We look for a crystal with a longitudinal speed of sound of 7.1 km/s, allowing 0.1 km/s, among 14 crystals that contain tantalum. One candidate at a time is calculated with MACE-MPA-0 in MACE 0.3.16. Previous calculations provide the volume per atom of each candidate. They are listed in the table below.

| candidate | volume per atom (Å³) |
|---|---|
| Li2TaNbO6 (Amm2) | 14.7 |
| ZrTaSiN (R3m) | 14.7 |
| Lu2TaAsO8 (Cm) | 12.1 |
| TaNb2P3 (P-3m1) | 15.1 |
| Hf3Ta2Al3 (P6_3/mcm) | 18.7 |
| ZrTaSiC (R3m) | 15.0 |
| TaCu (WC type) | 15.2 |
| TaNb5Co4Cu2 (I4/mmm) | 14.5 |
| K2TaBiO6 (Amm2) | 14.5 |
| LuTaSi2O8 (I-4m2) | 11.1 |
| Sr3Hf2TaO9 (P4/mmm) | 13.9 |
| Ta3Co5Rh2Ru2 (Pmm2) | 13.4 |
| LuTa2AlO8 (P2) | 11.6 |
| HfTa2NbO8 (Imm2) | 12.3 |

Earlier data on crystals that contain tantalum show a tendency that helps here. Those with a larger volume per atom mostly have a lower longitudinal speed of sound, and the next candidate is chosen accordingly.

The first candidate is TaNb2P3, with a longitudinal speed of sound of 5.6 km/s. That is too low, so the next candidate has a smaller volume per atom: HfTa2NbO8, with 12.3 Å³. It gives 6.2 km/s. The result falls short, and the next choice is LuTaSi2O8, whose volume per atom of 11.1 Å³ is smaller. It yields 7.1 km/s. This crystal meets the target of 7.1 km/s, and the search stops after three runs.